At which biaxial strain in the (010) plane does the minimum direct gap of Ga2O3 (C2/m) reach 1.94 eV, give or take 0.01 eV? Calculations with PBE in VASP can answer that. Runs are possible at -0.5, 0, +0.5 and +1 %, and at no other settings.

The first run, at +1 %, gives 1.90 eV. The opening run sat at one end of the range of settings, and its value was too low. With only one direction left to explore, we move to +0.5 %, which produces 1.94 eV. That is within the tolerance, so the search ends here after two runs.